Finding the right biaxial strain in the (001) plane for a target mean nearest-neighbour distance of NiW (P4/mmm)

We want to find the biaxial strain in the (001) plane at which NiW (P4/mmm) has a mean nearest-neighbour distance of 2.667 Å, to within 0.004 Å. The calculations use PBE in SIESTA. In this set of calculations, runs are possible at -3.6, -2.4, -1.2 and 0 % and nowhere in between.

The first run, at -2.4 %, gives 2.616 Å.
So far the result is too low. We know that stretching a crystal usually moves its atoms apart. That points us to 0 %, and this run gives 2.666 Å.
That is within the tolerance, so the search ends here after two runs.